The goal is to find the pressure at which the volume per atom for ZnCd3Pb2Se6 (P4/mmm) comes to 23.47 Å³, within 0.04 Å³. I ran PBEsol calculations in the unnamed code at several settings. We can only run at 0, 0.5, 1, 1.5 and 2 GPa, which means the closest match among those is the best we can report.

I started at 0 GPa and got 23.82 Å³. The value so far is too high. Since pressure lowers the volume per atom, the next setting to try is 1 GPa, which gave 23.45 Å³. This one is inside the tolerance, which ends the search. Interpolated between the runs, the setting for exactly 23.47 Å³ is about 0.946 GPa.